This search addresses the biaxial strain in the (010) plane at which ZrHf3O8 (Amm2) attains a strain normal to the plane of 0.7 % (tolerance 0.1 %), using VASP at the PBEsol level. Calculations were restricted to -1.5, -0.75, +0.75 and +1.5 %.

A value of 1.2 % results from the initial calculation at -1.5 %. Because a crystal that is stretched in a plane usually gets thinner across it and the current value was too high, +0.75 % was chosen for the next run, giving -0.6 %. A straight line through the last two runs reaches the target at about -0.88 %. The nearest available setting, -0.75 %, gives 0.6 %. This result is within the tolerance, so the search was concluded.